## Setting the mean nearest-neighbour distance of Ga2SbAs (R3m) by means of pressure

The mean nearest-neighbour distance of Ga2SbAs (R3m) depends on the pressure. The aim is a value of 2.4913 Å, within 0.0040 Å. The runs use PBE in GPAW. Calculations are available only at 0, 1.5, 3, 4.5 and 6 GPa.

The first run is at 0 GPa. It gives 2.5490 Å. A result that is too high calls for a change of setting. The change is chosen because pressure usually brings the atoms closer together. 1.5 GPa is taken next. It yields 2.5274 Å. A linear estimate from the last two runs puts the target near 4.0 GPa. The closest setting that can be used is 4.5 GPa. The run there gives 2.4909 Å. This value is close enough to the target. The search is complete.